This entry seeks the biaxial strain in the (001) plane at which Al (fcc) has a Fermi velocity of 15.058 ×10⁵ m/s. A deviation of 0.008 ×10⁵ m/s is accepted. The runs use WC in FLEUR. The structures used here come from an earlier relaxation with PBEsol. Each run must use one of the settings -1, 0, +1 and +2 %.

At 0 % the result is 14.934 ×10⁵ m/s.

The value is too low. One run gives no direction. The second run, at +2 %, yields 15.052 ×10⁵ m/s.

The tolerance is met. The search is complete after two runs.